### Finding the biaxial strain in the (0001) plane at which WMo2N3 (P6_3/mmc) reaches a given mean nearest-neighbour distance

Using VASP and PBEsol, we sought the biaxial strain in the (0001) plane at which the mean nearest-neighbour distance of WMo2N3 (P6_3/mmc) comes to 2.1445 Å, with a tolerance of 0.0007 Å. The calculations are limited to -2.4, -1.6, -0.8 and 0 %.

Starting at -0.8 %, we obtain 2.1543 Å.

So far the result is too high, and stretching a crystal usually moves its atoms apart. The search therefore moves to -2.4 %, with 2.1447 Å. That matches 2.1445 Å within tolerance, so the search stops here, after two runs.